A search is made among 15 films that contain bromine for a band gap of 4.6 eV, within 0.2 eV. One candidate at a time is calculated, with PBE in GPAW 26.7.0. The candidates and their mean nearest-neighbour distance, taken from earlier calculations:

| candidate | crystal structure | film | mean nearest-neighbour distance (Å) |
|---|---|---|---|
| Rb2SnBr6(111) | Fm-3m | 12.7 Å | 2.89 |
| Cs2CaZnBr6(110) | Fm-3m | 11.8 Å | 2.83 |
| AgBr(001) | rock salt | 11.7 Å | 2.87 |
| Ti2PBr(11-20) | P-6m2 | 8.4 Å | 2.48 |
| NaBr(110) | rock salt | 10.6 Å | 2.93 |
| CuAgBr2(11-20) | R3m | 8.4 Å | 2.48 |
| K3BrCl2(11-20) | P-6m2 | 4.5 Å | 3.00 |
| BaBrCl(100) | P4/nmm | 9.9 Å | 3.15 |
| Ge4Br(0001) | – | 13 Å, H-capped, Br at the surface | 2.43 |
| K6BrCl5(110) | P2/m | 7.9 Å | 2.96 |
| Li2BrCl(110) | P4/mmm | 5.3 Å | 2.51 |
| GeSnBr(0001) | – | 7 Å, H-capped, Br at the surface | 2.50 |
| CsAlBr4(100) | Pnma | 12.6 Å | 2.56 |
| CsKBr2(11-20) | R-3m | 5.0 Å | 3.24 |
| CsPbBr3(010) | Pnma | 9.3 Å | 3.00 |

Previous results for films that contain bromine indicate that a larger mean nearest-neighbour distance mostly comes with a larger band gap. Candidates were chosen with this in mind. The first candidate is CuAgBr2(11-20), with a band gap of 1.0 eV. To bring the result up, K3BrCl2(11-20) is calculated next, with a larger mean nearest-neighbour distance of 3.00 Å. It gives 4.6 eV. The crystal sought has been found.